The goal is a mean nearest-neighbour distance of 1.9782 Å, within 0.0010 Å, for NaCoO2 (R-3m), and the setting we vary is the thickness of a film with (11-20) faces. All runs use r2SCAN+rVV10 in the unnamed plane-wave code. The calculations can only be carried out at 5.8, 7.2, 8.7 and 10.1 Å, so the answer has to come from among these settings.

Starting from 7.2 Å, the result is 1.9685 Å. That is below the target. To see which way the value moves, we also ran at 10.1 Å and obtained 1.9783 Å. With that, the result sits within the tolerance of the target, and the search closes after two runs.